Using PET-MAD-S 1.6 in UPET, we calculate the bulk modulus of 14 crystals that contain gallium one after the other until one reaches 117.8 GPa within 4.0 GPa.

The starting point is the formation energy of each candidate, which earlier calculations supply as follows.

| candidate | formation energy (eV/atom) |
|---|---|
| GaInAsN (Pmc2_1) | −0.2662 |
| Al2GaBi2P (Imm2) | −0.1419 |
| Y4GaN5 (R3m) | −1.3935 |
| Al3Ga5P4N4 (P1) | −0.5855 |
| Ga3In3AsP5 (P3m1) | −0.4002 |
| GaInBiSb (P3m1) | −0.1197 |
| Y3GaP4 (Pm-3m) | −1.3011 |
| Al2Ga5InP8 (Cm) | −0.5361 |
| AlGa3Sb2P2 (Amm2) | −0.3292 |
| GaIn3Sb3As (Pmm2) | −0.2435 |
| Al3Ga2Sb2As3 (R3m) | −0.3995 |
| Y6ScGaN8 (P2/m) | −1.7409 |
| YAlGa2N4 (P-42m) | −1.0083 |
| AlGa4P4N (Cm) | −0.5169 |

The choice of the next candidate follows a trend seen in earlier results for crystals that contain gallium: a higher formation energy mostly comes with a lower bulk modulus.

For YAlGa2N4, our first candidate, the calculation yields 166.4 GPa. Too high a value calls for a higher formation energy. With −0.3995 eV/atom, Al3Ga2Sb2As3 fits, and its calculation yields 59.5 GPa. Drawing a straight line through the two latest results, we expect the target at a formation energy of roughly −0.7315 eV/atom. Al3Ga5P4N4, with −0.5855 eV/atom, lies nearest among the rest. It yields 120.1 GPa. Here the result agrees with the target of 117.8 GPa, which identifies this crystal as the one sought.